This section describes a search among 11 crystals that contain strontium for one whose effective electron mass equals 0.391 mₑ, within 0.030 mₑ. Each candidate is calculated individually with PW91 in VASP.

Earlier calculations provide the band gap for every candidate, as summarised in the following table.

| candidate | structure | band gap (eV) |
|---|---|---|
| SrLi3GaTe4 | P-43m | 0.71 |
| Sr2OsH6 | Fm-3m | 2.39 |
| SrY2TiO6 | R32 | 2.15 |
| SrAl2B2O7 | R32 | 4.71 |
| SrCaSn2O6 | Fm-3m | 1.20 |
| SrSn2PbO6 | Fm-3m | 1.08 |
| SrAl2B2S7 | R32 | 2.42 |
| Sr2ScNbO6 | P4/mmm | 0.71 |
| SrAl2B2Se7 | R32 | 1.86 |
| SrCaOsH6 | F-43m | 2.53 |
| SrTiO3 | cubic perovskite | 1.77 |

Among crystals that contain strontium, a larger band gap has mostly been found together with a larger effective electron mass in earlier results, and the search is directed accordingly.

The search begins with SrCaOsH6. Its effective electron mass is calculated to be 0.743 mₑ. Being above the target, this result points to a crystal with a smaller band gap. SrCaSn2O6, whose band gap is 1.20 eV, gives 0.194 mₑ. A linear estimate from the two most recent results puts the target near a band gap of 1.68 eV. The nearest remaining candidate is SrTiO3 (1.77 eV), which yields 0.568 mₑ. After three runs, the workflow stops with no result in the required range. The selection rule, applied to the values computed so far, indicates a band gap between 1.20 eV and 1.77 eV for the wanted crystal. None of the candidates not yet computed lies in this range. The value closest to it is 0.568 mₑ, obtained for SrTiO3.